Which of 11 crystals of space group Cmmm that contain nickel has a minimum optical phonon frequency of 109 cm⁻¹, within 2 cm⁻¹? The minimum optical phonon frequency is calculated for one candidate at a time with MEAM in LAMMPS. The table below lists the mean atomic mass of each candidate, which is already known.

| candidate | mean atomic mass (u) |
|---|---|
| MnFe2Ni9 | 57.9 |
| CoNi3 | 58.8 |
| Ni3Pd | 70.6 |
| FeCoNi6 | 58.4 |
| MnFeNi6 | 57.9 |
| MnCo2Ni5 | 58.3 |
| Mn2FeNi9 | 57.8 |
| Fe7Co5Ni2 | 57.4 |
| FeCoNi2 | 58.0 |
| MnFe2Ni5 | 57.5 |
| Cr5Ni | 53.1 |

To decide which candidate to try, we use what is known about crystals of space group Cmmm that contain nickel. Earlier results show that those with a higher mean atomic mass mostly have a higher minimum optical phonon frequency.

1. The first candidate is FeCoNi2. Its minimum optical phonon frequency comes out as 123 cm⁻¹.
2. To lower the result, we choose a lower mean atomic mass. The candidate Fe7Co5Ni2 (57.4 u) gives 23 cm⁻¹.
3. This is too low, so the next candidate should have a higher mean atomic mass. We take MnFe2Ni9, whose mean atomic mass is 57.9 u. It gives 115 cm⁻¹.
4. This is too high, so the next candidate should have a lower mean atomic mass. We take MnFe2Ni5, whose mean atomic mass is 57.5 u. It gives 100 cm⁻¹.
5. Too low. Following the rule of thumb, we pick Mn2FeNi9, with a higher mean atomic mass of 57.8 u. The result is 110 cm⁻¹.

The result lies within the tolerance around the target, which makes this crystal the answer to the search.